This search determines which of 13 crystals that contain sulfur reaches a bulk modulus of 42.32 GPa within 1.00 GPa. The bulk modulus is obtained with PET-OMat-S+D3(BJ) in UPET, for one candidate per run.

For each candidate, the mean nearest-neighbour distance from earlier calculations is as follows.

```
candidate      structure  mean nearest-neighbour distance (Å)
MgCd4TeS4          I-4m2                                2.546
AlGaIn2S6             R3                                2.418
InBi2SbS6             Cm                                2.578
ScSbTe2S             R3m                                2.795
MnS2                 P-1                                2.225
Mg3TeSeS            P3m1                                2.550
Sb2As2Te3SeS2        P-1                                2.626
Zn3TeS2             P3m1                                2.374
Zn4Te2SeS          P-42m                                2.452
Mg2Hg2Se3S          Fmm2                                2.523
In2Se2S            P-3m1                                2.687
Mg2CdHgSeS3         Amm2                                2.485
Bi4TeS5             C2/m                                2.801
```

Earlier results for crystals that contain sulfur show that those with a larger mean nearest-neighbour distance mostly have a lower bulk modulus. This guides the choice of candidates.

1. Candidate 1: InBi2SbS6. Calculated bulk modulus: 30.39 GPa.
2. To raise the result, AlGaIn2S6 is chosen, whose mean nearest-neighbour distance is smaller (2.418 Å). Its value is 81.37 GPa.
3. Linear estimate: target at mean nearest-neighbour distance ≈ 2.541 Å. Nearest remaining candidate: MgCd4TeS4, mean nearest-neighbour distance 2.546 Å. Result: 54.09 GPa.
4. Above target. Selecting a larger mean nearest-neighbour distance: Mg3TeSeS, mean nearest-neighbour distance 2.550 Å, result 46.08 GPa.

Outcome: no match. Expected range of mean nearest-neighbour distance, derived from the results so far and the search rule: 2.550 Å to 2.578 Å. Untried candidates within this range: none. Closest computed value: 46.08 GPa, for Mg3TeSeS. Runs performed: four runs.